We look for the pressure at which ZrTi3O8 (C2/m) has a mean nearest-neighbour distance of 1.9456 Å. A deviation of up to 0.0010 Å is accepted. Each run is a PET-OMAD-S calculation with UPET. Runs are only possible at 0, 3, 6 and 12 GPa.

Run 1 is at 0 GPa and gives 1.9577 Å. The search stands at a value that is too high. It is known that pressure usually brings the atoms closer together. Following that, the next setting is 3 GPa. It gives 1.9513 Å. A straight line through the last two runs reaches the target at about 5.7 GPa. The nearest available setting is 6 GPa, which gives 1.9450 Å. This matches 1.9456 Å within the tolerance. No further runs are needed.